A crystal with a given transverse speed of sound among crystals of space group F-43m

Which of 11 crystals of space group F-43m has a transverse speed of sound of 3.61 km/s, within 0.10 km/s? The transverse speed of sound is calculated one candidate at a time with r2SCAN in the unnamed code. The mean atomic mass of each candidate is already known. It is listed below.

| candidate | mean atomic mass (u) |
|---|---|
| Mg4TiSiO8 | 21.51 |
| GaAgPtRu | 118.44 |
| TiAlCuW | 80.56 |
| BaCaAlRuO6 | 40.15 |
| TiAlRuW | 89.94 |
| SnSiO4 | 35.13 |
| NaLuRhSb | 105.66 |
| LiCoIrSi | 71.54 |
| TiMnRhGe | 69.59 |
| TiAlIrW | 112.73 |
| Mg4SiGeO8 | 23.28 |

Among crystals of space group F-43m, earlier results link a higher mean atomic mass to a lower transverse speed of sound in most cases. We use this to choose.

First candidate: NaLuRhSb. Result: 2.23 km/s. To bring the value up, a crystal with a lower mean atomic mass is chosen. This is TiMnRhGe (69.59 u), which gives 3.64 km/s. That is within the tolerance, so this crystal is the one sought. The search took two runs.